Calculations with HSE06, performed in VASP, are used to determine the thickness of a film with (110) faces at which HgTe (zinc blende) attains an electron affinity of 4.103 eV, within 0.020 eV. The structures used here had been relaxed previously with a separate method, PBE. Runs are restricted to the settings 7.1, 9.4, 11.8 and 14.1 Å.

A first calculation at 11.8 Å gives a value of 4.463 eV.

Since the value is too high and its dependence on the setting is not yet known, a further run is made at 9.4 Å. It gives 4.194 eV.

The last step went the right way but not far enough, so the next run is made further on, at 7.1 Å. It gives 4.096 eV.

As this is within the tolerance of the target value, no further runs were made. The search required three runs.

A complete list of the runs, in the order in which they were made, is given in the table below.

| thickness (Å) | electron affinity (eV) |
|---|---|
| 11.8 | 4.463 |
| 9.4 | 4.194 |
| 7.1 | 4.096 |